## Tuning the minimum direct gap of Sr2HfSnO6 (P4/m) by strain along [100] under uniaxial stress

The aim is to find the strain along [100] under uniaxial stress at which the minimum direct gap of Sr2HfSnO6 (P4/m) reaches 3.781 eV, within 0.007 eV. This is determined by a series of PBE calculations in GPAW. Calculations are available only at the following settings: -0.8, 0, +0.8 and +1.6 %.

The search begins at -0.8 %, where the result is 3.798 eV. The initial calculation was made at an extreme setting and produced a value above the target. This leaves only settings on one side, and the search proceeds to 0 %, for which the result is 3.781 eV. With this result inside the tolerance, the search is complete after two runs.